Protocol: the biaxial strain in the (001) plane needed for a target minimum direct gap of GeO2 (rutile)

The question is at which biaxial strain in the (001) plane the minimum direct gap of GeO2 (rutile) reaches 2.91 eV, within 0.01 eV. I answer it with HSE06@PBE calculations in GPAW 26.7.0. I took the crystal structures from a previous relaxation with PBE. My calculations are restricted to the settings 0, +0.5, +1 and +1.5 %, so I cannot evaluate any value in between.

I start at 0 %. The result is 2.96 eV.

Because the starting setting was already at the edge of the range and its result was too high, the search can only move in one direction. I take +0.5 % and obtain 2.92 eV.

The result lies within the tolerance. I end the search after two runs.